Problem: from 13 crystals that contain molybdenum, find a crystal with a formation energy of -0.351 eV/atom (tolerance 0.020 eV/atom). The formation energy is computed with SevenNet-l3i5 in SevenNet for one candidate at a time.

For each candidate, the table lists the mean nearest-neighbour distance obtained in earlier calculations.

| candidate | mean nearest-neighbour distance (Å) |
|---|---|
| TiNbCo8Mo2 (P3m1) | 2.4573 |
| TiAl4Mo (F222) | 2.6720 |
| TaMo2N3 (P-3m1) | 2.1120 |
| TaMo3 (Cmmm) | 2.7088 |
| Nb2Co7WMo3 (R3m) | 2.4819 |
| TaNbVMoS8 (Pmmm) | 2.3939 |
| NbWMo (Fmm2) | 2.7378 |
| AlMo2 (fluorite) | 2.6190 |
| FeCoMo4B4 (P4/m) | 2.1252 |
| HfMo4N5 (C2/m) | 2.1275 |
| TaNbMoC3 (I4mm) | 2.1955 |
| AlCo2Mo (P4/mmm) | 2.5316 |
| NbW2Mo2 (Cm) | 2.7046 |

Earlier results for crystals that contain molybdenum show that those with a larger mean nearest-neighbour distance mostly have a higher formation energy. This guides the choice of candidates.

The calculation for TaMo2N3, the first candidate, gives a formation energy of -0.468 eV/atom. A candidate with a larger mean nearest-neighbour distance should bring the value up. The next one is TaNbMoC3, whose mean nearest-neighbour distance is 2.1955 Å, and it gives -0.358 eV/atom. The search ends here after two runs: this crystal meets the target.